Calculations with AM05 in VASP are carried out at several values of the strain along [001] under uniaxial stress until the uniaxial stress of HfSiO4 (I4_1/amd) lies within 0.400 GPa of 1.921 GPa. Only the settings -1, -0.5, +0.5 and +1 % may be used for the runs.

A first run at -1 % gives -4.110 GPa. The last value was too low, and more stretching needs more tensile stress. Accordingly, -0.5 % is tried next and yields -2.019 GPa. Linear estimation from the last two runs suggests +0.44 %. Taking the nearest available setting, +0.5 %, one obtains 1.951 GPa. This falls within the tolerance of the target, so the search ends.

The runs described above are listed below in the order in which they were carried out.

```
strain (%)  uniaxial stress (GPa)
-1                         -4.110
-0.5                       -2.019
0.5                         1.951
```